The question is which of 14 crystals of space group P-4m2 reaches a Young's modulus of 242 GPa, give or take 8 GPa. Each candidate gets its own PET-OMat-S calculation in UPET. The table below collects the volume per atom of the candidates, as found in earlier calculations.

| candidate | volume per atom (Å³) |
|---|---|
| ZrHf2WO8 | 11.079 |
| MgHgS2 | 24.913 |
| InAuP2 | 23.233 |
| ZrHfAlAsTe2 | 21.870 |
| SiGe2Pb | 27.156 |
| La2O3 | 18.882 |
| Al2SbP | 25.189 |
| V3C2F | 10.972 |
| Zr3WO8 | 11.228 |
| ZrHfSiGeS2 | 17.292 |
| Zr2NiPtGe2 | 18.470 |
| Si7Sn | 22.053 |
| InPtSn | 22.853 |
| ZnBeS2 | 17.195 |

Earlier results for crystals of space group P-4m2 show that those with a larger volume per atom mostly have a lower Young's modulus. We can use that to guide the choice. We begin with SiGe2Pb and get a Young's modulus of 63 GPa. This is too low. A crystal with a smaller volume per atom is next. This is Zr3WO8, with a volume per atom of 11.228 Å³. It gives 242 GPa. So the search stops here: this crystal is the one, found after two runs.